At which pressure does the elastic constant C11 of CaSe (rock salt) reach 158.59 GPa, within 2.00 GPa? This is answered with PET-OMAD-S calculations in UPET. The calculations are limited to 0, 1, 2 and 4 GPa, and no other settings are possible.

Run 1 is at 0 GPa. It gives 111.28 GPa. Next run: 1 GPa, which gives 122.52 GPa. It was chosen because the first run used a setting at one end of the range and gave too low a value, so all remaining candidates lie on one side. Drawing a straight line through the last two points puts the target near 4.2 GPa. We run at 4 GPa, the closest setting, and get 157.52 GPa. That is close enough to the target 158.59 GPa, and the search ends after three runs.